Target: a Debye temperature of 327.97 K for In8Sb3As2P3 (Pm), give or take 6.00 K. The setting to find is the share of In replaced by Al. Calculations are done with PET-OMAD-S in UPET 0.3.1. The available settings are 12.5, 62.5, 87.5 and 100 %. There are no runs at any other setting.

Starting point: 100 %, which gives 353.91 K.

We started at one end of the settings and landed too high. So the search continues on the only side left, with 62.5 %, giving 284.60 K.

A straight line through the last two runs reaches the target at about 86 %. The nearest available setting is 87.5 %, which gives 326.90 K.

At 87.5 % the result is 326.90 K, within the tolerance. Done after three runs.

Written out in one place, the runs above in the order they were made:

```json
[
  {"share replaced (%)": 100, "elastic Debye temperature (K)": 353.91},
  {"share replaced (%)": 62.5, "elastic Debye temperature (K)": 284.60},
  {"share replaced (%)": 87.5, "elastic Debye temperature (K)": 326.90}
]
```